This section determines the biaxial strain in the (001) plane at which Ni2CuSn (Ama2) attains a density of 9.571 g/cm³, within 0.020 g/cm³, using PBEsol calculations carried out in VASP. Calculations are available at -2.4, -1.2, 0, +1.2 and +2.4 % and at no other settings.

The search opens with a run at -2.4 %, which gives 9.903 g/cm³. The value so far is too high. Since stretching a crystal usually lowers its density, the next setting is 0 %, which gives 9.698 g/cm³. A linear estimate from the last two results puts the target near +1.5 %. The closest setting that can be used is +1.2 %, where the result is 9.577 g/cm³. With this result inside the tolerance, the search stops here, having taken three runs.